For ZnHgSe2 (R3m), the density depends on the biaxial strain in the (11-20) plane. The search seeks a density of 6.356 g/cm³, within 0.009 g/cm³. The calculations use GPAW with PBE. Calculations are available only at 0, +0.8, +1.6 and +2.4 %.

The first run is made at 0 %. The result is 6.526 g/cm³. The result so far was too high. Since stretching a crystal usually lowers its density, the next run used +1.6 %. It gave 6.411 g/cm³. A straight line through the last two runs reaches the target at about +2.37 %. The nearest available setting is +2.4 %. It gives 6.351 g/cm³. This is close enough to the target. The search took three runs in all.

The table below lists all runs described above, in the order in which they were made.

| strain (%) | density (g/cm³) |
|---|---|
| 0 | 6.526 |
| 1.6 | 6.411 |
| 2.4 | 6.351 |